Question: at which share of O replaced by S does the mean nearest-neighbour distance of LiNO3 (R-3c) reach 1.442 Å, within 0.010 Å? Calculations with LDA in the unnamed code are used to find out. We can set up runs at 0, 16.7, 50, 83.3 and 100 % and at no other setting.

The first setting tried is 50 %, which gives 1.530 Å.

Too high so far, and one run does not show which way to go. A second run at 16.7 % gives 1.437 Å.

Close enough to 1.442 Å. Stopped after two runs.